At which biaxial strain in the (110) plane does the in-plane stress of BaSrHf2O6 (I-42m) reach 3.4 GPa, within 0.7 GPa? Calculations with PBE in Quantum ESPRESSO are used to answer this. Calculations are available at -2, -1, +1 and +2 % and at no other settings.

At −2 %, the starting point, the result is −7.7 GPa.

It is known that more stretching needs more tensile stress. Given a value that is too low, the search turns to +1 %, where the result is 3.3 GPa. This lies within the tolerance of the target, and the search ends after two runs.